We seek the thickness of a film with (010) faces for which the mean nearest-neighbour distance of TiSnPb2O6 (Amm2) equals 2.034 Å within 0.002 Å. The calculations are done with PBE using VASP. The set of possible settings was limited to 4, 8, 12 and 16 Å.

At 4 Å, the calculation yields 1.994 Å.

Since the first setting lies at one end of the range, a result that is too low leaves only one side open. The search moves to 12 Å. This run gives 2.034 Å.

This is close enough to the target value of 2.034 Å. The search therefore ends.